Exercise: tuning the mean nearest-neighbour distance of Mg2CdPI2Cl (P4/mmm) through the strain along [001] under uniaxial stress

Exercise: find the strain along [001] under uniaxial stress for which the mean nearest-neighbour distance of Mg2CdPI2Cl (P4/mmm) equals 2.852 Å to within 0.001 Å. We use PBE, as implemented in GPAW. Runs are possible only at the settings -2, -1, 0, +1 and +2 %.

Step 1: run at 0 %. The value is 2.840 Å. This is too low. One run alone does not tell us which way to go, so we try +2 %. It gives 2.830 Å.

We draw a straight line through the last two results. It meets the target near -2.4 %. We run at -2 %, the closest setting, and get 2.852 Å. That is close enough to 2.852 Å. No further run is needed.